# Finding the biaxial strain in the (001) plane that gives TiZn (CsCl type) a target volume per atom

Using PBEsol in VASP, the biaxial strain in the (001) plane was adjusted from run to run to bring the volume per atom of TiZn (CsCl type) to 14.973 Å³, within 0.010 Å³. The available settings are limited to -1.6, -0.8, 0, +0.8 and +1.6 %.

Starting at 0 %, the value obtained is 14.886 Å³. It is known that stretching a crystal usually gives it more volume. As the value at this point was too low, +1.6 % was chosen next and returned 15.032 Å³. A straight line through the last two runs reaches the target at about +0.95 %. The nearest available setting is +0.8 %, which gives 14.967 Å³. As this is close enough to the target of 14.973 Å³, no further runs were needed.